This workflow searches 11 crystals of space group P3m1 for one whose density equals 4.21 g/cm³ to within 0.20 g/cm³, calculating candidates one after another with LDA in SIESTA 5.4.2. The mean atomic mass of every candidate is already known and is listed in the table below.

| candidate | mean atomic mass (u) |
|---|---|
| MgPbSeS | 85.63 |
| Mg2Cd4SeS5 | 61.46 |
| ZnCdSeS | 72.21 |
| GaIn2Sb2As | 102.97 |
| AlGa2AsP2 | 50.55 |
| SiSbI | 92.25 |
| TaBiC2 | 103.49 |
| Pt2Se3S | 109.86 |
| NaLi5Bi2 | 59.46 |
| SrCd2SbP | 93.03 |
| In2Pb3S6 | 94.87 |

For crystals of space group P3m1, a higher mean atomic mass has mostly been found together with a higher density in earlier results. The search uses this to decide which candidate to calculate next.

1. The first candidate is NaLi5Bi2, whose density comes out as 4.62 g/cm³.
2. With the last result too high, AlGa2AsP2 is chosen next for its lower mean atomic mass of 50.55 u. Its calculation gives 4.03 g/cm³.

This crystal satisfies the target within the tolerance, which ends the search after two runs.